A target formation energy among crystals of space group I4mm

Using LDA in VASP, we calculate the formation energy of 13 crystals of space group I4mm one at a time until one comes to -1.3014 eV/atom, within 0.1000 eV/atom. The mean nearest-neighbour distance of each candidate is known from earlier calculations and is listed below.

```json
[
  {"candidate": "TiWO5", "mean nearest-neighbour distance (Å)": 1.840},
  {"candidate": "LaYMgO4", "mean nearest-neighbour distance (Å)": 2.050},
  {"candidate": "YSc2Ga2N5", "mean nearest-neighbour distance (Å)": 2.089},
  {"candidate": "GaBiTeO2", "mean nearest-neighbour distance (Å)": 2.324},
  {"candidate": "RbCaLi2Se4", "mean nearest-neighbour distance (Å)": 2.714},
  {"candidate": "LaIrSi3", "mean nearest-neighbour distance (Å)": 2.516},
  {"candidate": "CaFe2AsP", "mean nearest-neighbour distance (Å)": 2.353},
  {"candidate": "LaLuMgO4", "mean nearest-neighbour distance (Å)": 2.030},
  {"candidate": "AlBiTeO2", "mean nearest-neighbour distance (Å)": 2.241},
  {"candidate": "Ni6SbS2", "mean nearest-neighbour distance (Å)": 2.249},
  {"candidate": "Cd4GeTe2S3", "mean nearest-neighbour distance (Å)": 2.611},
  {"candidate": "HfTaNbC3", "mean nearest-neighbour distance (Å)": 2.218},
  {"candidate": "TaVO5", "mean nearest-neighbour distance (Å)": 1.787}
]
```

Among crystals of space group I4mm, a larger mean nearest-neighbour distance has mostly gone together with a higher formation energy in earlier results, and we use this to choose.

The search begins with Ni6SbS2, which gives -0.3461 eV/atom. The value exceeds the target, so we turn to a crystal with a smaller mean nearest-neighbour distance. For LaLuMgO4, at 2.030 Å, the result is -3.4786 eV/atom. A linear estimate based on the last two results suggests a mean nearest-neighbour distance of about 2.182 Å. We therefore calculate HfTaNbC3, whose mean nearest-neighbour distance of 2.218 Å is the nearest remaining, and find -0.7874 eV/atom. That is too high, so next we take a crystal with a smaller mean nearest-neighbour distance: YSc2Ga2N5, whose mean nearest-neighbour distance is 2.089 Å. It gives -1.3510 eV/atom. Since the result lies within the tolerance, this is the crystal sought and no further candidates need checking.